### Finding among crystals that contain silicon a crystal with a given Debye temperature

The aim is to find, among 16 crystals that contain silicon, a crystal with a Debye temperature of 374.62 K, accepted within 20.00 K. Each candidate is calculated separately with PET-OMAD-S, using UPET 0.3.1. The candidates are listed below together with their mean atomic mass, which does not need to be calculated.

| candidate | mean atomic mass (u) |
|---|---|
| Pt6SiGeSn (P-6) | 154.4 |
| W2MoSi6 (C222) | 70.2 |
| Ru4Si3Ge (R3) | 70.1 |
| Ti2WSi5Ge (C2) | 54.7 |
| Si5Sn3 (C2/c) | 62.1 |
| HfSi2SnO8 (Cmmm) | 40.1 |
| WSiAs (P4/nmm) | 95.6 |
| MgSiN2 (P3m1) | 20.1 |
| Si4Ge5Sn (Imm2) | 59.4 |
| Si4GeSn3 (Pm-3m) | 67.6 |
| ZrSiGe4Sn2 (Cm) | 80.9 |
| LaSi (Pnma) | 83.5 |
| Sr3CaSi8 (C222) | 44.0 |
| SiC (R-3m) | 20.0 |
| NbWSiGe (Pmm2) | 94.4 |
| Ti4PdPt3Si2Sn2 (Cmm2) | 98.1 |

For crystals that contain silicon, earlier results indicate that the Debye temperature is mostly lower where the mean atomic mass is higher. The search uses this to decide which candidate to try. The first calculation is for W2MoSi6. Its Debye temperature comes out as 546.88 K. To bring the value down, the next candidate should have a higher mean atomic mass. The choice is WSiAs, at 95.6 u, which gives 360.72 K. That meets the target of 374.62 K within the tolerance, and the search stops after two runs.